One of 10 sheets that contain tellurium is to be found whose ionisation energy is 5.91 eV, to within 0.02 eV. PBE0@PBE calculations in GPAW treat one candidate at a time. Before these calculations, each structure was relaxed with r2SCAN+D3(BJ).

Earlier calculations give the band gap of each candidate:

| candidate | form | band gap (eV) |
|---|---|---|
| BiSb3Te3Se3 | single layer | 1.56 |
| BiSb3Te6 | 2 layers | 1.30 |
| Bi3SbTe6 | single layer | 1.91 |
| Ga4TeSe3 | 2 layers | 2.66 |
| Ga5InTe6 | single layer | 2.82 |
| Bi2Sb4Te3Se6 | single layer | 1.78 |
| GaTe | 2 layers | 2.61 |
| Bi5SbTe9 | 2 layers | 1.44 |
| Bi2Sb2Te5S | single layer | 1.66 |
| In2Te5 | single layer | 2.39 |

Guide: among sheets that contain tellurium, earlier results link a larger band gap with a higher ionisation energy in most cases. For GaTe, the first candidate, the ionisation energy is 5.61 eV. To raise the result, the next crystal has a larger band gap: Ga5InTe6, 2.82 eV, giving 6.03 eV. Linear estimate from the last two results: band gap about 2.76 eV. The nearest remaining candidate, Ga4TeSe3 at 2.66 eV, gives 5.91 eV. This matches the target of 5.91 eV, so this crystal is the one sought. The search ends after three runs.